Calculations with PBE+D3(BJ), performed in VASP 6.6.1, are used to determine the share of Te replaced by Se at which BiSbTe3 (R-3m) attains a lattice parameter c of 19.13 Å, to within 0.06 Å. The set of settings at which calculations were possible is limited to 0, 8.3, 58.3, 91.7 and 100 %.

The search begins at 100 %, where the value obtained is 18.93 Å. A value that is too low at an extreme setting leaves only one direction open. Accordingly, 58.3 % was examined next, and it gave 19.46 Å. Drawing a straight line through the two most recent results suggests about 84.3 %. The run is therefore made at 91.7 %, the nearest available setting, and yields 19.10 Å. With this result inside the tolerance, the search is complete after three runs.